Here we look for a strain along [11-20] under uniaxial stress that brings the volume per atom of AlB5N6 (R32) to 9.36 Å³. The tolerance is 0.01 Å³. The runs use MACE-MPA-0+D3(BJ) in MACE. Keep the available settings in mind. They are -0.8, 0, +0.8 and +1.6 %, and nothing in between.

At −0.8 %, the first run gives 9.31 Å³. The last value was too low. Since stretching a crystal usually gives it more volume, the right move is toward +0.8 %. The result there is 9.36 Å³. The search ends here, after two runs, since this result meets the target within the tolerance.